Search among 13 films with (110) faces for an electron affinity of 2.917 eV, tolerance 0.100 eV. Each candidate run separately with PBEsol in the unnamed plane-wave code. Band gap of the candidates, from earlier calculations:

```
candidate        crystal structure                    film  band gap (eV)
MgHgTe2(110)                 I-42d                   6.8 Å            1.5
SrCaF4(110)                      –  8 Å, Ca at the surface            5.7
AlGaInP3(110)               C222_1                  15.9 Å            0.7
Cs2PtH2Br4(110)                  –   8 Å, H at the surface            2.6
Pb5Te4Se(110)               I4/mmm                  12.8 Å            0.9
HgZnTe2(110)                 I-42d                   6.7 Å            1.2
Na2PS3(110)                   C2/m                  11.1 Å            2.8
CdTe(110)              zinc blende                   9.2 Å            1.4
LaTaO4(110)                 Cmc2_1                   3.8 Å            4.3
SiO2(110)                   rutile                   8.9 Å            3.6
BeSnAs2(110)                 I-42d                  11.9 Å            0.3
Pb4TeSe2S(110)                P4mm                   6.1 Å            1.0
HfSiO4(110)               I4_1/amd                   7.0 Å            4.3
```

We pick using a trend seen before in films with (110) faces. Those with a larger band gap mostly have a smaller electron affinity. The trend is not assumed beyond films with (110) faces.

First calculation, Na2PS3(110): 2.175 eV. This is below the target, so a crystal with a smaller band gap is next: MgHgTe2(110), with 1.5 eV. It gives 3.786 eV. From the last two results, a straight line points to a band gap of about 2.2 eV. Ran Cs2PtH2Br4(110) (2.6 eV): 2.975 eV. The crystal we looked for is found. The search ends.